We sought the biaxial strain in the (001) plane at which the density of Mn2Ir2SiSn (Pmn2_1) reaches 11.69 g/cm³, within 0.02 g/cm³, using PET-OMat-S calculations in UPET. Runs are available at -2, -1, 0, +1 and +2 % and at no other settings.

Starting at 0 %, we obtain 11.47 g/cm³. Because stretching a crystal usually lowers its density, a result that is too low points towards -1 %. The calculation at that setting gives 11.57 g/cm³. A straight line through the last two runs reaches the target at about -2.2 %. The nearest available setting is -2 %, which gives 11.68 g/cm³. This meets the target within the tolerance, and the search is therefore complete.